From 8 films with (10-10) faces, a crystal is to be identified whose ionisation energy is 5.65 eV, within 0.05 eV. The ionisation energy is obtained one candidate at a time from PBE calculations in Quantum ESPRESSO. Earlier calculations give the following values of band gap for the candidates.

| candidate | crystal structure | film | band gap (eV) |
|---|---|---|---|
| BP(10-10) | wurtzite | 16.6 Å | 0.5 |
| Si(10-10) | P6_3/mmc | 6.7 Å, H-capped | 1.1 |
| TiTl2As2S6(10-10) | P-3 | 11.4 Å | 1.0 |
| CuCl(10-10) | wurtzite | 9.9 Å | 1.3 |
| SiGe(10-10) | wurtzite | 10.3 Å, H-capped | 0.9 |
| CsTlI2(10-10) | P-3m1 | 9.0 Å | 3.0 |
| V2Tl4O7(10-10) | P-3m1 | 15.8 Å | 2.7 |
| Sc2InN3(10-10) | – | 11 Å, N at the surface | 0.3 |

Since earlier results for films with (10-10) faces show that a larger band gap mostly accompanies a higher ionisation energy, this relation serves as a guide in choosing among the candidates.

1. The search begins with SiGe(10-10). Its ionisation energy is calculated to be 4.44 eV.
2. To raise the result, the search moves to a larger band gap: V2Tl4O7(10-10), with 2.7 eV, gives 5.76 eV.
3. As the value exceeds the target, the next candidate should have a smaller band gap. This is CuCl(10-10), at 1.3 eV, which gives 5.43 eV.

Since the required band gap should lie between 1.3 eV and 2.7 eV, as the results and the guiding rule indicate, and since no untried candidate has a band gap in that interval, the search closes without a result. The closest value found was V2Tl4O7(10-10)'s, 5.76 eV.